# Adjusting biaxial strain in the (001) plane to set the volume per atom of MgSiAs2 (I-42d)

For MgSiAs2 (I-42d), the biaxial strain in the (001) plane giving a volume per atom of 23.74 Å³, within 0.04 Å³, was sought. The runs used B3PW91 in VASP 6.6.1. Runs were available for -3, -1.5, 0, +1.5 and +3 %, and only for these.

At 0 %, the starting point, the result was 23.51 Å³. The result up to this point was too low, and stretching a crystal usually gives it more volume. The search accordingly moved to +3 %, where the value was 23.87 Å³. A linear estimate from the last two runs put the target at about +1.9 %. The run was made at +1.5 %, the closest setting available, and gave 23.71 Å³. Since this met the target within the tolerance, the search was complete after three runs.

The following table records every run in the order it was made.

```
strain (%)  volume per atom (Å³)
0                          23.51
3                          23.87
1.5                        23.71
```